**Matching a desired density of states near the Fermi level across crystals that contain nitrogen**

Calculations with the unnamed code at the r2SCAN+D3(BJ) level were carried out candidate by candidate to find which of 8 crystals that contain nitrogen has a density of states near the Fermi level of 0.355 states/eV per atom within 0.009 states/eV per atom.

For each candidate, the table below gives the volume per atom obtained in earlier calculations.

```
candidate  structure  volume per atom (Å³)
In3BSb2N2         Pm                  20.6
VMoN2          P-6m2                   9.2
Al3BSb2N2         Pm                  16.5
NbMoN2         P-6m2                  10.4
W2N3        P6_3/mmc                  11.1
WMoN2          P-6m2                  10.1
TaMoN2         P-6m2                  10.3
Ga3BSb2N2         Pm                  16.8
```

The choice among the candidates is guided by earlier results for crystals that contain nitrogen, in which a larger volume per atom mostly came with a lower density of states near the Fermi level.

The first candidate is NbMoN2, with a calculated density of states near the Fermi level of 0.446 states/eV per atom. Being too high, this led us to a candidate with a larger volume per atom, namely W2N3 (11.1 Å³), for which the calculation gives 0.354 states/eV per atom. As this value agrees with 0.355 states/eV per atom within the tolerance, this is the crystal sought, and the search ends here.